**Which of the crystals of space group Cm has the wanted minimum direct gap**

To find which of 11 crystals of space group Cm had a minimum direct gap of 0.989 eV (tolerance 0.040 eV), I calculated the minimum direct gap candidate by candidate using CP2K with LDA. Here is the mean atomic mass for each candidate, which was known beforehand.

| candidate | mean atomic mass (u) |
|---|---|
| Si7SnC8 | 25.7 |
| Al2B3PN4 | 17.3 |
| SiGe | 50.4 |
| GaIn4BP6 | 60.5 |
| AlGa2BAs4 | 59.6 |
| Sc2GaInS6 | 46.7 |
| Y2Sc4InN7 | 40.8 |
| Al2GaInP4 | 45.3 |
| Ga3AlAs4 | 67.0 |
| ScAl2InS6 | 40.6 |
| Al4SbAs3 | 56.8 |

For crystals of space group Cm, a higher mean atomic mass had mostly gone with a smaller minimum direct gap in earlier results. I chose candidates with that in mind.

First I calculated Al2B3PN4. Its minimum direct gap was 1.092 eV. Since the value was too high, I went for Si7SnC8, with a higher mean atomic mass of 25.7 u. It came out at 1.820 eV. The step to Si7SnC8 led away from the target, against expectation, so the mean atomic mass did not tell the whole story. The search continued. Since the value was too high, I went for SiGe, with a higher mean atomic mass of 50.4 u. It came out at 0.974 eV. That was within the tolerance of the target, so this crystal was the one I was looking for.